Calculations in FLEUR MaX-R8.1 with LDA give the band gap of one candidate at a time. The search covers 12 crystals of three elements. The target is 4.466 eV, within 0.070 eV. Before these calculations, the crystal structures had been relaxed with another method, r2SCAN.

Known beforehand is the mean atomic mass of each candidate:

| candidate | structure | mean atomic mass (u) |
|---|---|---|
| BaTiO3 | cubic perovskite | 47 |
| TiMnO3 | R-3 | 30 |
| Na2MoO4 | spinel | 29 |
| TeSeO6 | R-3 | 38 |
| MgCdO2 | R-3m | 42 |
| Cs2PtI6 | Fm-3m | 136 |
| Ca4Bi2O | I4/mmm | 85 |
| Mo3AsP2 | R32 | 71 |
| Li4HgP2 | R-3m | 41 |
| SrPt6B2 | P6/mmm | 142 |
| Cu2AgPt | I4/mmm | 108 |
| Zr4CN3 | C2/m | 52 |

We can use a trend here. Earlier results for crystals of three elements show that the band gap is mostly smaller where the mean atomic mass is higher. This points to the next candidate. The search begins with Zr4CN3. It gives 0.000 eV. This falls short. A lower mean atomic mass should help, so Na2MoO4 is tried. Its mean atomic mass is 29 u, its result 4.428 eV. Close enough. This is the crystal with a result near 4.466 eV, and no more candidates are needed.